# Finding the biaxial strain in the (11-20) plane at which HgCdSe2 (P3m1) reaches a target volume per atom

In this protocol the biaxial strain in the (11-20) plane is varied until the volume per atom of HgCdSe2 (P3m1), calculated with PBE+D3 in CP2K 2026.2, matches 28.53 Å³ within 0.07 Å³. Runs are available at -4.5, -3, -1.5 and 0 % and at no other setting.

Starting at −3 %, we obtain 28.69 Å³. As the current result is too high and stretching a crystal usually gives it more volume, the search continues on the side this indicates, with −4.5 %. That run gives 28.36 Å³. Between the neighbouring settings −4.5 % and −3 % the result passes the target of 28.53 Å³, but neither lies within the tolerance, so no setting is found. The nearest is −3 %, which gives 28.69 Å³. A linear interpolation between the two results reaches the target at roughly −3.7 %.